### Exercise: the mean nearest-neighbour distance of Si2Ge3Sn (P3m1) as a function of the strain along [0001] under uniaxial stress

Problem: at which strain along [0001] under uniaxial stress does the mean nearest-neighbour distance of Si2Ge3Sn (P3m1) reach 2.4218 Å, within 0.0009 Å? We answer this with LDA calculations in the unnamed code. Calculations are available only at the following settings: -1, -0.5, 0, +0.5 and +1 %.

A first calculation at 0 % returns 2.4117 Å. Physics tells us that stretching a crystal usually moves its atoms apart. With the current value too low, the search moves to +1 %, which gives 2.4214 Å. That value lies close enough to the target of 2.4218 Å, and the search stops after two runs.